The question here is at which biaxial strain in the (0001) plane the maximum zone-centre phonon frequency without LO shift of AlBPN (P3m1) reaches 825.0 cm⁻¹, within 2.0 cm⁻¹. We answer it with PET-OMat-S calculations in UPET. We were able to run the calculations at -2, -1, 0, +1 and +2 %, and at no other settings.

A first calculation at 0 % gives a value of 841.2 cm⁻¹. The first value is too high. A run at −2 % is needed to establish the direction, and it gives 872.0 cm⁻¹. A straight line through the last two runs reaches the target at about +1.1 %. The nearest available setting is +1 %, which gives 834.9 cm⁻¹. Based on a linear estimate through the last two runs, the target should lie at about +1.8 %. At +2 %, the nearest available setting, the result is 825.3 cm⁻¹. This is within the tolerance, and the search ends with four runs in total.

The table below lists all runs described above, in the order in which they were made.

\begin{tabular}{lr}
\hline
strain (\%) & max. phonon at Γ, no LO shift (cm⁻¹) \\
\hline
0 & 841.2 \\
-2 & 872.0 \\
1 & 834.9 \\
2 & 825.3 \\
\hline
\end{tabular}